Which of the crystals of two elements has the wanted band gap?

Using HSEsol in the unnamed plane-wave code, we calculate the band gap of 13 crystals of two elements one at a time until one comes to 3.3 eV, within 0.1 eV. The calculations start from structures that had already been relaxed with PBE.

Each candidate comes with a known mean atomic mass, as listed below.

\begin{tabular}{lrr}
\hline
candidate & structure & mean atomic mass (u) \\
\hline
HfC & P3m1 & 95.3 \\
FeO & rock salt & 35.9 \\
TiGe & zinc blende & 60.2 \\
TiO2 & P4\_2/mnm & 26.6 \\
SnO2 & C222\_1 & 50.2 \\
GaP & zinc blende & 50.3 \\
WO2 & rutile & 71.9 \\
ZnO & wurtzite & 40.7 \\
NbO2 & I4\_1/a & 41.6 \\
HfN & rock salt & 96.2 \\
GaN & zinc blende & 41.9 \\
SnO2 & rutile & 50.2 \\
TiO2 & I4\_1/amd & 26.6 \\
\hline
\end{tabular}

To choose the next candidate, we rely on a trend seen in earlier results for crystals of two elements: a higher mean atomic mass mostly comes with a smaller band gap.

Starting with HfN, we get 0.0 eV.

Since this falls short, the next candidate should have a lower mean atomic mass. We take GaN, with 41.9 u, and get 2.7 eV.

The result is below the target, so we pick a crystal with a lower mean atomic mass. FeO, at 35.9 u, gives 0.0 eV.

With FeO, the result went away from the target, contrary to the rule of thumb. Clearly the mean atomic mass is not the whole story, but we continue. To bring the result up, we choose TiO2 (P4_2/mnm), whose mean atomic mass is lower at 26.6 u. The calculation gives 3.3 eV.

The result for TiO2 (P4_2/mnm), 3.3 eV, is close enough to 3.3 eV. It took four runs.